The aim of this search is the biaxial strain in the (001) plane that brings the density of BaAl4 (I4/mmm) to 3.359 g/cm³ within 0.010 g/cm³. All runs use r2SCAN in VASP 6.6.1. I can only run calculations at the following settings: 0, +1.5, +3 and +4.5 %.

At 0 % I get 3.455 g/cm³. The value so far was too high. Since stretching a crystal usually lowers its density, I moved to +3 %, on the side this points to, and obtained 3.320 g/cm³.

On a linear estimate through the last two runs, the target lies at about +2.1 %. I used +1.5 %, the nearest available, and obtained 3.381 g/cm³. I found no setting that works. The target of 3.359 g/cm³ falls between the results for +1.5 % and +3 %, and there is no available setting between these two. Both results miss the tolerance. The closest is +1.5 %, at 3.381 g/cm³. Interpolating linearly, I estimate that the target would be reached at about +2.0 %.